PET-MAD-S 1.6 calculations in UPET, one candidate at a time, seek a maximum zone-centre phonon frequency without LO shift of 261.87 cm⁻¹ (within 20.00 cm⁻¹) among 9 crystals of space group P-43m. Earlier calculations provide the mean nearest-neighbour distance of every candidate, listed below.

```
candidate,mean nearest-neighbour distance (Å)
Si3SnC4,1.945
LiGaF4,1.791
K4SnS4,2.766
Sr4Cl5F3,2.849
Cu4SnAs4,2.403
Zn4Te3Se,2.552
Cu3AsS4,2.269
Si3As4,2.404
Si7Ge,2.364
```

Among crystals of space group P-43m, those with a larger mean nearest-neighbour distance have mostly had a lower maximum zone-centre phonon frequency without LO shift in earlier results, and the choice of candidates follows this. Si7Ge comes first and gives 499.06 cm⁻¹. To bring the value down, K4SnS4 with a larger mean nearest-neighbour distance (2.766 Å) is calculated next: 327.71 cm⁻¹. Too high. Next is Sr4Cl5F3, whose mean nearest-neighbour distance is larger at 2.849 Å, giving 247.73 cm⁻¹. The value falls inside the tolerance, so the search stops with this crystal.